The question is which of 10 tantalum-doped crystals has a substitution energy of -1.71 eV, within 0.10 eV. The substitution energy is calculated for one candidate at a time with PET-OMAD-S in UPET 0.3.1.

The table below lists the change in volume per atom of each candidate, as obtained in earlier calculations.

```
candidate  crystal structure                                                             defect  change in volume (%)
IrO2                P4_2/mnm                                         Ta-doped, cell of 24 atoms                 1.768
CaZrPt6               P4/mmm                                         Ta-doped, cell of 32 atoms                -0.436
VCoSi                  I-4m2  Ta-doped, −1% biaxial strain in the (001) plane, cell of 24 atoms                 0.964
ZrTiSi4                 F222                                         Ta-doped, cell of 36 atoms                -1.154
Zr6In2Co               P-62m                                         Ta-doped, cell of 27 atoms                -1.070
ZrCu4Ag                F-43m                                         Ta-doped, cell of 24 atoms                -1.204
IrWO5                   Amm2                                         Ta-doped, cell of 28 atoms                 0.652
NbMoN2                 P-6m2                                         Ta-doped, cell of 32 atoms                 0.004
WMoO6                 P4/nmm                                         Ta-doped, cell of 32 atoms                 0.754
Nb2PC               P6_3/mmc                                         Ta-doped, cell of 32 atoms                -0.028
```

Earlier results show a trend for tantalum-doped crystals: those with a larger change in volume per atom mostly have a lower substitution energy. Candidates are chosen with this in mind.

For Ta-doped Zr6In2Co, the first candidate, the result is 0.83 eV. The result lies above the target. Moving to a larger change in volume per atom, the next candidate is Ta-doped NbMoN2 (0.004 %), which gives -0.01 eV. Because the result lies above the target, the choice falls on a crystal with a larger change in volume per atom, namely Ta-doped WMoO6 (0.754 %). The calculated value is -1.77 eV. This satisfies the tolerance, so the crystal is the one sought. The search required three runs in total.